Searching among crystals that contain oxygen for a target elastic constant C44

The question is which of 10 crystals that contain oxygen reaches an elastic constant C44 of 116.68 GPa, to within 4.00 GPa. Each candidate is calculated in turn using PET-OMat-S in UPET 0.3.1. For each candidate, the volume per atom was already available from earlier calculations:

| candidate | structure | volume per atom (Å³) |
|---|---|---|
| VMn2AlO6 | R3 | 10.268 |
| Hf2VO6 | P-3m1 | 10.370 |
| SnO2 | rutile | 12.627 |
| Ba2Ca2HgPd3O8 | P4/mmm | 16.571 |
| Ti2MnPbO6 | R3 | 12.103 |
| GaAuO2 | R-3m | 12.533 |
| Na6MnO4 | P6_3mc | 14.182 |
| Sr2FeSO6 | Fm-3m | 11.275 |
| MnCd3O4 | Pm-3m | 13.180 |
| Ru2O3 | R-3c | 10.711 |

The next candidate was chosen using a trend from earlier results for crystals that contain oxygen: a larger volume per atom mostly goes with a lower elastic constant C44.

1. The first calculation, for Na6MnO4, gives 21.51 GPa.
2. The result is below the target, so we choose a crystal with a smaller volume per atom, namely Ru2O3 (10.711 Å³). It gives 128.76 GPa.
3. A straight line through the last two results suggests a volume per atom near 11.102 Å³. Of those remaining, Sr2FeSO6 (11.275 Å³) is closest, and it gives 85.12 GPa.

To reach the target of 116.68 GPa, the search rule and the values obtained so far call for a volume per atom in the range 10.711 Å³ to 11.275 Å³. The untried candidates all lie outside this range, and for this reason no further runs were made. The best result remains that of Ru2O3, 128.76 GPa.